Here the biaxial strain in the (001) plane serves as the setting to be tuned. The goal is a minimum direct gap of 5.858 eV for Si2N2O (Cmc2_1), within 0.007 eV, as calculated with LDA in CP2K 2026.2. Structural relaxation preceded these calculations and was done with PBEsol. Only the settings -2.4, -1.6, -0.8 and 0 % are accessible in the calculations.

A first calculation is made at 0 %. It yields 5.827 eV. The first run was made at an extreme setting. Its result was too low. This left only the settings on one side as candidates. The next choice was -1.6 %, which gave 5.911 eV. Following a straight line through the two latest results, the target should lie near -0.59 %. The run is made at -0.8 % and yields 5.859 eV. With this result, the target of 5.858 eV is met within the tolerance. The search is complete.